Which thickness of a film with (100) faces gives NiSi (Pmmn) a mean nearest-neighbour distance of 2.3168 Å, within 0.0008 Å? Each run is a PET-OMat-S calculation in UPET. Calculations can be done at 5.9, 7.4, 8.9 and 10.4 Å only.

First run at 7.4 Å: 2.3120 Å.

The value is below the target, and the direction is not yet known. Second run at 8.9 Å gives 2.3172 Å. That lies close enough to the target of 2.3168 Å, and the search stops here after two runs.